## Screening tellurium-doped crystals that contain phosphorus by maximum gap near the Fermi level

This search goes through 12 tellurium-doped crystals that contain phosphorus, calculating one maximum gap near the Fermi level at a time with PBEsol in GPAW, until one comes within 0.030 eV of 0.569 eV. We start from the change in volume per atom of each candidate, which earlier calculations have already provided:

| candidate | crystal structure | defect | change in volume (%) |
|---|---|---|---|
| K3Li3AsP | R3m | Te-doped, cell of 32 atoms | 2.40 |
| Al2In2AsP3 | Pm | Te-doped, cell of 32 atoms | 1.61 |
| Al3In2As3P2 | R3m | Te-doped, cell of 30 atoms | 2.61 |
| Al3As2P | P3m1 | Te-doped, +1.2% biaxial strain in the (0001) plane, cell of 24 atoms | 0.99 |
| Na2Ge3P3 | C2/m | Te-doped, cell of 48 atoms | 1.24 |
| In4AsP3 | I-42m | Te-doped, cell of 32 atoms | 2.98 |
| CdGeP2 | I-42d | Te-doped, cell of 32 atoms | 2.79 |
| Al3SbAsP | P3m1 | Te-doped, +2.4% biaxial strain in the (0001) plane, cell of 24 atoms | -0.74 |
| LiCrPBr | P3m1 | Te-doped, cell of 36 atoms | 0.73 |
| Na3P | P6_3/mmc | Te-doped, cell of 24 atoms | 5.86 |
| Al4SbAs2P | Pm | Te-doped, cell of 32 atoms | 0.13 |
| Al2AsP | P-4m2 | Te-doped, cell of 32 atoms | 1.08 |

Earlier results for tellurium-doped crystals that contain phosphorus show that those with a larger change in volume per atom mostly have a smaller maximum gap near the Fermi level. We use this to guide the choice of the next candidate.

1. The first candidate is Te-doped Al3As2P, with a maximum gap near the Fermi level of 0.845 eV.
2. Too high. The next choice is Te-doped Al3In2As3P2, with a larger change in volume per atom of 2.61 %, and it yields 0.568 eV.

Since this is close enough to 0.569 eV, we have found the crystal and stop here after two runs.